# Setting the volume per atom of Sr3HfTi2O9 (P4/mmm) by adjusting the strain along [001] under uniaxial stress

For Sr3HfTi2O9 (P4/mmm), I determine with PBEsol calculations in VASP the strain along [001] under uniaxial stress at which the volume per atom comes to 12.681 Å³ within 0.020 Å³. For this question I was limited to -2.4, -1.2, 0, +1.2 and +2.4 %.

A first calculation at 0 % results in 12.513 Å³. At this point my result was too low. It is known that stretching a crystal usually gives it more volume, so the next setting I chose was +1.2 %, and it yielded 12.602 Å³. Following a straight line through the last two runs, the target should lie near +2.3 %. The nearest available setting, +2.4 %, gives 12.693 Å³. This matches the target of 12.681 Å³ within the tolerance, so I stopped the search after three runs.